The task: find one of 10 crystals of space group Cc whose effective electron mass is 0.58 mₑ, within 0.02 mₑ. We calculate candidates one by one with PBEsol in VASP. Earlier work gives us the band gap for all candidates. The table collects them.

\begin{tabular}{lr}
\hline
candidate & band gap (eV) \\
\hline
Na4GeO3 & 1.906 \\
CdAgAsS3 & 1.439 \\
HfSiN2O & 3.753 \\
GeCO4 & 4.245 \\
Ga2CdO4 & 0.989 \\
SiCO4 & 6.704 \\
AlGaSe3 & 1.451 \\
Cs4SnTeS3 & 1.658 \\
Zn4SiS6 & 1.605 \\
SnCO4 & 2.235 \\
\hline
\end{tabular}

The choice follows a trend from earlier results for crystals of space group Cc: a larger band gap mostly comes with a larger effective electron mass.

Candidate one is AlGaSe3. The calculation gives 0.16 mₑ. The result lies below the target. The next candidate needs a larger band gap. We take HfSiN2O (3.753 eV) and get 0.57 mₑ. This crystal meets the target. No further calculation is needed.